The aim is the thickness of a film with (001) faces that brings the mean nearest-neighbour distance of SrSi2 (P4_332) to 2.607 Å, within 0.001 Å. Calculations with PBEsol in Quantum ESPRESSO 7.5 answer this. Calculations are available only at 4.9, 6.5, 8.1 and 9.7 Å.

The first run, at 9.7 Å, gives 2.628 Å.

With the first run at an end of the range and its value too high, the remaining candidates all lie on one side. 8.1 Å comes next and yields 2.622 Å.

The last step went the right way but not far enough, so the next run is at 6.5 Å, further on. It gives 2.607 Å.

The target is met at 6.5 Å, with 2.607 Å, after three runs.